### The mean nearest-neighbour distance of crystals that contain copper: locating a target value

Calculations with PBEsol in VASP are used to search 10 crystals that contain copper for one with a mean nearest-neighbour distance of 2.28 Å, within 0.04 Å. Only one candidate is calculated at a time. The following table gives the known mean atomic mass of every candidate.

```
candidate	structure	mean atomic mass (u)
CuSbC2O6	R-3	30.5
CuPt2Pb	Heusler	165.2
CuAg5Sb2	Pm	105.8
Nb2CuBiO6	Pmm2	55.4
CuAg3I4	P-43m	111.8
Co5CuO8	F-43m	34.7
NiCu	Pmma	61.1
Cu2SnS3	Imm2	57.0
CaCu2SiSeS3	Cm	46.3
SrCuPt	Imma	115.4
```

Earlier results for crystals that contain copper show that those with a higher mean atomic mass mostly have a larger mean nearest-neighbour distance. This is used to guide the choice of the next candidate.

For CuPt2Pb, taken first, the mean nearest-neighbour distance comes out as 2.77 Å. A value above the target calls for a crystal with a lower mean atomic mass. The choice falls on CuAg3I4 (111.8 u), which yields 2.66 Å. Since the result exceeds the target, the next candidate should have a lower mean atomic mass. NiCu is chosen (61.1 u), and 2.46 Å is obtained. As the result is too high, CaCu2SiSeS3 is taken next, its mean atomic mass of 46.3 u being lower. The calculation gives 2.26 Å. The search is concluded here, as this crystal gives the required value.